## Selection of a crystal with a given density from crystals of three elements

For 10 crystals of three elements, the density is computed one by one with PBEsol using Quantum ESPRESSO 7.5, until a value of 2.54 g/cm³ within 0.40 g/cm³ is found.

The following table gives the mean atomic mass, already known, for every candidate.

\begin{tabular}{lrr}
\hline
candidate & structure & mean atomic mass (u) \\
\hline
CdPbTe2 & P-4m2 & 143.7 \\
Sc3Se3N & P-62m & 55.1 \\
Li4AsCl & R-3m & 23.0 \\
Nb3WO8 & Cmmm & 49.2 \\
InAgPt2 & P4/mmm & 153.2 \\
Na6MnCl8 & Fm-3m & 31.8 \\
MnNi2Sb & Pm-3m & 73.5 \\
Hf5NbN6 & C2/m & 89.1 \\
Al3NiCu2 & P-3m1 & 44.5 \\
Hf2Ti3N5 & I4/mmm & 57.1 \\
\hline
\end{tabular}

The choice is guided by earlier results for crystals of three elements, in which the density is mostly higher where the mean atomic mass is higher. The first crystal calculated is Al3NiCu2, with a density of 5.95 g/cm³. Too high a value calls for a lower mean atomic mass, and Li4AsCl, with 23.0 u, is calculated next, yielding 2.03 g/cm³. A straight line through the last two results puts the target at a mean atomic mass of about 25.8 u. Of the remaining candidates, Na6MnCl8 comes nearest (31.8 u) and gives 2.28 g/cm³. This crystal is accordingly taken as the one that was looked for, and no further crystals are examined.